The aim is to find the biaxial strain in the (0001) plane for which Al5GaAs3P3 (P3m1) has a strain normal to the plane of 1.2 %, with a tolerance of 0.1 %. Each run is a calculation with PBEsol+D3(BJ) in GPAW. Keep in mind that runs exist for -2, -1, +1 and +2 % only.

At −1 %, the first run gives 0.6 %. We know that a crystal that is stretched in a plane usually gets thinner across it. With the value too low, the next run uses −2 % and gives 1.2 %. Since this is within the tolerance, the search is complete.